### Finding the pressure at which MgZn2O3 (Imm2) reaches a target lattice parameter a

We want to know at which pressure the lattice parameter a of MgZn2O3 (Imm2) comes to 3.132 Å, allowing 0.005 Å either way. r2SCAN calculations in VASP 6.6.1 will tell us. The available runs cover 0, 5, 10, 15 and 20 GPa, and no other settings.

The first run, at 0 GPa, gives 3.235 Å.
We move to 5 GPa, since the value so far is too high and pressure usually shortens the lattice parameters. This run gives 3.202 Å.
A linear estimate based on the last two runs points to about 15.6 GPa. We take the nearest available setting, 15 GPa, which gives 3.149 Å.
Drawing a straight line through the last two results, we expect the target at about 18.2 GPa. We run at the closest available setting, 20 GPa, and get 3.132 Å.
That is close enough to the target of 3.132 Å, and we stop after four runs.